For Zr3HfS8 (I-42m), the pressure is sought that gives a minimum direct gap of 2.127 eV to within 0.005 eV. Each setting is evaluated with HSE06@PBE in GPAW. Structural relaxation preceded the calculations and was carried out with PBE. Because the runs were restricted to 0, 0.5, 1 and 1.5 GPa, intermediate settings are not considered here.

The search begins at 0 GPa, where the result is 2.230 eV. Because the opening run at the extreme end of the range already produced a value above the target, the search could move in one direction only. At 1 GPa the result was 2.163 eV.

A straight line through the last two runs reaches the target at about 1.54 GPa. The nearest available setting is 1.5 GPa, which gives 2.129 eV. The result is close enough to the target value of 2.127 eV, so the search ends after three runs.